The task is to find the share of Se replaced by S that brings the lattice parameter c of CdPb3Te2Se2 (R-3m) to 14.3935 Å, within 0.0200 Å. Each run is a PET-OMAD-S calculation in UPET. Runs are available only at 0, 33.3, 50, 83.3 and 100 %.

First run: at 50 %, the result is 14.3122 Å. This value is too low. One run does not show which way to go. So a second run is made at 100 %, and it gives 14.1832 Å. A straight line through the last two runs reaches the target at about 18 %. The nearest available setting is 33.3 %. It gives 14.3523 Å. The last step helped but fell short. Going on to 0 % gives 14.4392 Å. 0 % and 33.3 % are neighbouring settings. The target of 14.3935 Å lies between their results. Neither result is within the tolerance. The closest run is 33.3 %, at 14.3523 Å. A straight line between the two results reaches the target at about 18 %.